The question is at which pressure the band gap of Sb4Te5Se (Cm) reaches 0.33 eV, within 0.03 eV. We answer it with r2SCAN+D3(BJ) calculations in VASP 6.6.1. Only 0, 1, 2 and 4 GPa are possible settings for a run here.

We start at 0 GPa and get 0.39 eV. The first run used an end of the available range and gave a value above the target. Only settings on one side remain, so 2 GPa is run next. It gives 0.15 eV.

Since 0 GPa and 2 GPa bracket the target, the next run is at 1 GPa, between them: 0.25 eV. 0 GPa and 1 GPa are neighbouring settings, and the target of 0.33 eV lies between their results. Neither result is within the tolerance, though. The closer one is 0 GPa, at 0.39 eV. A straight line between the two results reaches 0.33 eV at about 0.4 GPa.